### Finding the strain along a shortest lattice vector under uniaxial stress that gives Hf2TiSe6 (single layer) a chosen minimum direct gap

The minimum direct gap of Hf2TiSe6 (single layer) is to be brought to 0.33 eV, within 0.01 eV, by a suitable choice of strain along a shortest lattice vector under uniaxial stress. The calculations use r2SCAN in VASP 6.6.1. Runs are possible at -1, 0, +1 and +2 %, and not at any setting in between.

The first run, at 0 %, gives 0.40 eV. This is too high. With only one run, the direction is not yet known, so a second run is made at -1 %. It gives 0.33 eV. This is within the tolerance of the target, so the search ends after two runs.